Among 10 crystals of four elements, one is sought whose Young's modulus lies within 10.0 GPa of 60.0 GPa. The Young's modulus is obtained candidate by candidate from PET-OMat-S calculations in UPET 0.3.1.

The table below lists the mean nearest-neighbour distance for each candidate, taken from earlier calculations.

\begin{tabular}{lr}
\hline
candidate & mean nearest-neighbour distance (Å) \\
\hline
Ta2W4C3N3 (Cm) & 2.2001 \\
GaIn2Cu3O6 (C2/m) & 1.9255 \\
HfTiNbN3 (I4mm) & 2.1551 \\
Ta2NbCrP4 (Pmn2\_1) & 2.4627 \\
Ti4Al3CoCu8 (P4/mmm) & 2.5686 \\
Si2GeSnC2 (Imm2) & 2.0745 \\
Co3MoSi3Ge (R3) & 2.3424 \\
ZnCd2Te2Se (I-4m2) & 2.6986 \\
AlGaIn2Sb4 (Pmm2) & 2.7526 \\
Si8GeSn2C (Cm) & 2.2930 \\
\hline
\end{tabular}

For crystals of four elements, earlier calculations indicate that the Young's modulus is mostly lower where the mean nearest-neighbour distance is larger. The selection of candidates follows this trend.

GaIn2Cu3O6 is taken first. Its Young's modulus is 121.0 GPa.

The value lies above the target, so HfTiNbN3, whose mean nearest-neighbour distance of 2.1551 Å is larger, is calculated next, giving 309.8 GPa.

The value for HfTiNbN3 departs from the target rather than approaching it, so the mean nearest-neighbour distance is only a partial guide. With the result above the target, Ta2NbCrP4 follows, having a mean nearest-neighbour distance of 2.4627 Å, which is larger. Its result is 256.2 GPa.

With the result above the target, AlGaIn2Sb4 follows, having a mean nearest-neighbour distance of 2.7526 Å, which is larger. Its result is 55.4 GPa.

As the value meets the target of 60.0 GPa within the tolerance, the search ends with this crystal.